Target: a mean nearest-neighbour distance of 2.7055 Å for In4Sb3P (P3m1), within 0.0020 Å. Variable: biaxial strain in the (0001) plane. Method: PBEsol in VASP 6.6.1. The calculations can be done at -1.6, -0.8, 0, +0.8 and +1.6 % and at no other setting.

The first run is at 0 %. It gives 2.7156 Å. Because stretching a crystal usually moves its atoms apart and the current value is too high, the next setting to try is -0.8 %. This yields 2.7061 Å. The tolerance is met. The search stops here.